### The biaxial strain in the (0001) plane at which GaAlSb2 (R3m) reaches a target minimum direct gap

We want to find the biaxial strain in the (0001) plane at which the minimum direct gap of GaAlSb2 (R3m) reaches 0.707 eV, within 0.010 eV. We answer this with calculations using PBE in VASP. The structures used here come from an earlier relaxation with LDA. The runs are limited to -3, -2, -1 and 0 %.

The first run is at -2 %. It gives 0.662 eV. This is too low. One run does not show which way to go. So we make a second run at -3 %. It gives 0.708 eV. So the target of 0.707 eV is met within the tolerance. It took two runs. An interpolation between the runs puts the exact value of 0.707 eV at about -2.98 %.